It is to be determined which of 13 crystals of three elements reaches a band gap of 4.89 eV, with a tolerance of 0.20 eV. The calculations are run one candidate at a time in VASP, with HSE06. The crystal structures had been relaxed with r2SCAN before these calculations.

The table below gives the known mean atomic mass of every candidate.

| candidate | mean atomic mass (u) |
|---|---|
| KTaSe3 (cubic perovskite) | 91.39 |
| CsNbO3 (cubic perovskite) | 54.76 |
| AgBiTe2 (P4/mmm) | 143.01 |
| BaLiF3 (cubic perovskite) | 40.25 |
| Au4AsP5 (Cm) | 101.77 |
| Si3CO8 (C2/m) | 18.69 |
| HfTiSe4 (P2_1) | 90.37 |
| NbMoB4 (P6/mmm) | 38.68 |
| Pd2SiGe (P2_1) | 78.39 |
| SrFeO2 (P4/mmm) | 43.87 |
| Al3InAs4 (I-42m) | 61.93 |
| Al3InO6 (C2/m) | 29.18 |
| TaVO5 (Pnma) | 44.56 |

Among crystals of three elements, a higher mean atomic mass has mostly been found together with a smaller band gap in earlier results. The choice of the next candidate was guided by this.

First, NbMoB4 is tried, giving 0.00 eV. The result is below the target. Si3CO8, whose mean atomic mass is lower (18.69 u), is calculated next, and 4.92 eV is obtained. Since the result lies within the tolerance of the target, the search among the crystals is ended here, after two runs.